Finding the biaxial strain in the (001) plane that gives BaPd2Sb2 (P4/mmm) a chosen strain normal to the plane

Our target is a strain normal to the plane of -1.7 % for BaPd2Sb2 (P4/mmm), within 0.2 %. We vary the biaxial strain in the (001) plane and calculate each setting with PBEsol in CP2K. Runs are available at -2, -1, +1 and +2 % and at no other setting, so the answer must be one of these.

We begin at -1 %, which gives 1.1 %. The value so far is too high. Since a crystal that is stretched in a plane usually gets thinner across it, we move to +1 %, which gives -0.9 %. A straight line through the last two runs reaches the target at about +1.8 %. The nearest available setting is +2 %, which gives -1.7 %. This result meets the target within the tolerance, and the search ends.